Goal: find among 10 crystals that contain indium one with a band gap of 0.43 eV within 0.05 eV. Candidates are calculated one after another using LDA in GPAW 26.7.0. Geometry relaxation was done separately, using HSE06.

The table lists the mean atomic mass of all candidates, known beforehand.

```
candidate	structure	mean atomic mass (u)
NbInO4	P2/c	45.3
In2GeTe	I-42d	107.5
CaInAgSe3	Cm	83.3
ScInAu2S4	P222_1	85.2
AgInTe2	I-42d	119.5
ScIn2Cu3O6	C2/m	46.8
AlGa4In3As8	Pm	78.1
In2Ag2TeSe3	C2	101.2
Ga3In2As5	Imm2	81.3
Sc2AlGa4InAs8	Pm	69.4
```

For crystals that contain indium, earlier results link mean atomic mass and band gap. A higher mean atomic mass mostly means a smaller band gap. The next candidate is chosen on that basis. The first candidate is ScIn2Cu3O6. Its band gap comes out as 1.14 eV. That is too high. Next comes a crystal with a higher mean atomic mass: AlGa4In3As8, at 78.1 u. It gives 0.00 eV. Linear estimate from the last two results: mean atomic mass of about 66.3 u. Nearest remaining candidate: Sc2AlGa4InAs8, 69.4 u. Result: 0.35 eV. Search ended without a match. From the results so far and the search rule, the wanted crystal should have a mean atomic mass between 46.8 u and 69.4 u. No untried candidate has a mean atomic mass in that range. Closest result: Sc2AlGa4InAs8, at 0.35 eV.